### Selecting from crystals of three elements by band gap

Find which of 9 crystals of three elements has a band gap within 0.100 eV of 1.127 eV. Each candidate is calculated in turn, using r2SCANh in VASP 6.6.1. Structural relaxation had been carried out beforehand with PBE. Known values of mean atomic mass for the candidates:

<table>
<tr><th>candidate</th><th>mean atomic mass (u)</th></tr>
<tr><td>TiPtGe (half-Heusler)</td><td>105.2</td></tr>
<tr><td>HfSiO4 (Cmmm)</td><td>45.1</td></tr>
<tr><td>BaTiO3 (cubic perovskite)</td><td>46.6</td></tr>
<tr><td>Sc3GaN4 (Cmmm)</td><td>32.6</td></tr>
<tr><td>SiGeO4 (Cmmm)</td><td>27.5</td></tr>
<tr><td>GaInO3 (P6_3/mmc)</td><td>46.5</td></tr>
<tr><td>ZrSiO4 (P-42_1m)</td><td>30.6</td></tr>
<tr><td>HfTi3O8 (C2/m)</td><td>37.5</td></tr>
<tr><td>In4AsP3 (P-43m)</td><td>78.4</td></tr>
</table>

Earlier results for crystals of three elements show that those with a higher mean atomic mass mostly have a smaller band gap. This guides the choice.

We begin with GaInO3, which gives 2.733 eV. Too high, so In4AsP3 is tried next, with its higher mean atomic mass of 78.4 u. Result: 1.063 eV. This crystal therefore meets the requirement, which ends the search.